## Finding the strain along [001] under uniaxial stress that gives KLaSn2O6 (P4/mmm) a chosen uniaxial stress

For KLaSn2O6 (P4/mmm), we look for the strain along [001] under uniaxial stress at which the uniaxial stress comes to 3.052 GPa, within 0.400 GPa. Each run is a calculation with CHGNet 0.3.0+D3(BJ) in the chgnet package. Calculations are available only at the following settings: -2, -1, +1 and +2 %.

A first run at -2 % yields -4.946 GPa. The value so far is too low. Since more stretching needs more tensile stress, the next setting should lie on the side this indicates, so we try -1 %. It gives -2.323 GPa. A linear estimate from the last two runs puts the target at about +1.0 %. The nearest setting we can use is +1 %, and it gives 1.886 GPa. A straight line through the last two runs reaches the target at about +1.6 %. The nearest available setting is +2 %, which gives 3.711 GPa. Since +1 % and +2 % are adjacent settings and their results bracket 3.052 GPa without either being close enough, no setting satisfies the target. The best we can do is +2 %, which gives 3.711 GPa. A straight line through the two results crosses the target near +1.6 %.